The share of Al replaced by Zn required for the lattice parameter a of Li3Al2 (R-3m) to reach 4.398 Å, within a tolerance of 0.002 Å, is located by a series of PBEsol runs in VASP. Only the settings 0, 7.14, 12.5 and 25 % were accessible to the calculations.

An initial run at 7.14 % yields 4.423 Å. Since the value is too high and its dependence on the setting is not yet known, a run at 25 % is added, giving 4.398 Å. The tolerance is therefore satisfied, and the search was completed after two runs.